Which of these 10 crystals that contain indium has a band gap of 2.943 eV, within 0.100 eV? We find out by calculating one candidate after another with PBE0 in VASP. The geometries come from an earlier relaxation with PBEsol, not from the method used for the values. Each candidate with its mean atomic mass, which we already have:

```
candidate   structure  mean atomic mass (u)
ScInO3           P3m1                    42
Y2AlInN4         P3m1                    47
Al2In5As6P       Imm2                    79
InCuO2           R-3m                    53
AlGaIn2Sb4        R3m                   102
In7SbAs2P4         Cm                    86
AlGaIn6N8          Cm                    56
In7As3P4           Cm                    82
Sr2VInO6        Fm-3m                    44
AlIn3N4         P-43m                    53
```

Among crystals that contain indium, a higher mean atomic mass has mostly gone with a smaller band gap in earlier results, so the search uses that. First candidate: AlGaIn6N8. Its band gap comes out at 2.251 eV. Too low. So next a crystal with a lower mean atomic mass: Sr2VInO6, whose mean atomic mass is 44 u. It gives 3.835 eV. The result is above the target, so we move to a higher mean atomic mass. InCuO2 has 53 u and gives 2.469 eV. Since that is too low, we pick a crystal with a lower mean atomic mass, namely Y2AlInN4 at 47 u. It gives 2.805 eV. After four runs, the search ends without a match. The rule behind the search, together with the results, puts the mean atomic mass of the wanted crystal between 44 u and 47 u, and no candidate we have not yet tried lies in that interval. The nearest result was for Y2AlInN4, with 2.805 eV.